Finding the biaxial strain in the (0001) plane that gives InSbPN (P3m1) a desired mean nearest-neighbour distance

At which biaxial strain in the (0001) plane does the mean nearest-neighbour distance of InSbPN (P3m1) come to 2.37 Å, within 0.01 Å? We settle this by calculations with PBE+D3(BJ) in VASP. Calculations are available only at the following settings: -1, 0, +1 and +2 %.

We begin at -1 % and obtain 2.33 Å. With the result too low, we can rely on a simple physical fact: stretching a crystal usually moves its atoms apart. The setting that this suggests next is 0 %, and it gives 2.34 Å. Since the last step helped but fell short, we take a further step to +1 %, which gives 2.35 Å. We are closer but not there yet, so the next run goes further, to +2 %. It yields 2.37 Å. That is close enough to the target of 2.37 Å, and the search stops.